**Screening crystals that contain arsenic by Young's modulus**

This search goes through 12 crystals that contain arsenic for a Young's modulus of 48.4 GPa, within 3.0 GPa. PBEsol calculations in VASP treat one candidate at a time. Each candidate's mean nearest-neighbour distance is already known from earlier calculations, as listed below.

| candidate | structure | mean nearest-neighbour distance (Å) |
|---|---|---|
| In2SbAs | P4/nmm | 2.82 |
| PdPtAs4 | C2 | 2.42 |
| Mg2HgAs2 | P3m1 | 2.72 |
| CaAlAsO | P6_3mc | 2.08 |
| In5Sb3As2 | Imm2 | 2.70 |
| Sr2Mg3As2O2 | I4/mmm | 2.45 |
| AlGa2As2P | Imm2 | 2.39 |
| Al2BAs2P | I-4m2 | 2.26 |
| In4SbAs3 | I-42m | 2.66 |
| Li2Mg2BiAs | P-4m2 | 2.75 |
| Al2Ga2AsP3 | Amm2 | 2.37 |
| CaMgAsBr | Pmm2 | 2.67 |

Earlier results for crystals that contain arsenic suggest that a larger mean nearest-neighbour distance usually comes with a lower Young's modulus. The search uses this.

For Al2BAs2P, the first candidate, the Young's modulus comes out as 134.7 GPa.

Too high. Next comes Li2Mg2BiAs, with a larger mean nearest-neighbour distance of 2.75 Å. Result: 70.0 GPa.

The last result is too high. A larger mean nearest-neighbour distance points to In2SbAs (2.82 Å), which gives 46.6 GPa.

The result lies within the tolerance, so this is the crystal being sought.